### Biaxial strain in the (001) plane required for a target density in ScGa3O6 (Cm)

Calculations with GFN1-xTB in tblite were used to find the biaxial strain in the (001) plane at which the density of ScGa3O6 (Cm) came to 5.32 g/cm³, to within 0.01 g/cm³. Runs were available for 0, +1, +2 and +3 %, and only for these.

The first run, at 0 %, gave 5.40 g/cm³.

+1 % was run next and gave 5.32 g/cm³. It lay on the side indicated by physics, since stretching a crystal usually lowers its density and the value so far had been too high.

With this the target of 5.32 g/cm³ was met within the tolerance, and the search stopped.